Using r2SCAN in GPAW, runs at several settings of pressure are made until the volume per atom of V (bcc) lies within 0.040 Å³ of 13.398 Å³. The setting must be one of 0, 3, 6 and 12 GPa, as no other runs are possible.

The first run, at 6 GPa, gives 13.088 Å³. Here the value is too low. It is known that pressure lowers the volume per atom, so 3 GPa is chosen next. The run gives 13.281 Å³. Next comes 0 GPa, the available setting nearest to 1.2 GPa, where a straight line through the last two runs reaches the target. It gives 13.487 Å³. Neither 0 GPa nor 3 GPa gives a result within the tolerance, although the target of 13.398 Å³ lies between them and no setting exists in between. The nearer one is 0 GPa, which gives 13.487 Å³. Interpolating linearly, the target would be reached at about 1.3 GPa.